Find one of 14 crystals of four elements whose band gap is 2.284 eV, within 0.100 eV. You compute the candidates one after another using r2SCAN in the unnamed plane-wave code. For each candidate we already know the formation energy from previous calculations, as the table shows.

| candidate | structure | formation energy (eV/atom) |
|---|---|---|
| Ca2ZnWO6 | I4/m | −2.666 |
| GaIn4Bi3As2 | I-4m2 | −0.142 |
| SrPtTeO6 | P312 | −1.574 |
| TiZnCo6C2 | P4/mmm | −0.023 |
| Hg2Pb2TeSe3 | Fmm2 | −0.280 |
| Ga6As3P2N | P31m | −0.395 |
| Mg2TiGeO6 | C2/m | −2.663 |
| KCSN | Pbcm | −0.564 |
| ScPbSe2I | I-4m2 | −1.139 |
| K2TiWO6 | Amm2 | −2.596 |
| La2HSe2F | P-6m2 | −2.552 |
| In2CuAsS2 | I-4m2 | −0.536 |
| Zr3Al3NiCu2 | P-62m | −0.577 |
| GaInBiP | R3m | −0.187 |

Past results for crystals of four elements guide the search. In these crystals a higher formation energy mostly means a smaller band gap. In2CuAsS2 comes first, with a band gap of 0.000 eV. The result lies below the target. You move to a lower formation energy and pick La2HSe2F (−2.552 eV/atom), which yields 2.233 eV. That matches the target of 2.284 eV, and the search ends after two runs.